Among 14 crystals that contain carbon, we look for a minimum direct gap of 2.11 eV with a tolerance of 0.20 eV. The minimum direct gap of each candidate is calculated with G0W0@PBE in VASP, one at a time. The crystal structures were relaxed beforehand with a different method, PBEsol. The following table shows each candidate with its known mean atomic mass.

```
candidate     structure  mean atomic mass (u)
SiC3               P3m1                    16
Rb2PtC2           P-3m1                    78
SnCO4                C2                    32
HfSiC2           P6_3mc                    58
Be2C       antifluorite                    10
LiCSN            P6_3mc                    16
MgAl2C2           P-3m1                    20
SrC2             I4/mmm                    37
CO2            P4_12_12                    15
MgScGaC2          P-4m2                    33
ZrSiC2           P6_3mc                    36
TiSiC2           P6_3mc                    25
MgCN2              R-3m                    16
BC2N             P222_1                    12
```

Earlier results for crystals that contain carbon show that those with a higher mean atomic mass mostly have a smaller minimum direct gap. This rule guides the choice of the next candidate.

Starting with TiSiC2, we obtain 1.73 eV. To raise the result, we choose a lower mean atomic mass. The candidate SiC3 (16 u) gives 4.54 eV. Linear estimate from the last two results: mean atomic mass about 24 u. The nearest remaining candidate, MgAl2C2 at 20 u, gives 3.77 eV. The search ends here without a match. From the results so far and the rule that guided the search, the wanted crystal should have a mean atomic mass between 20 u and 25 u. None of the untried candidates falls in that range. The closest result was that of TiSiC2, at 1.73 eV.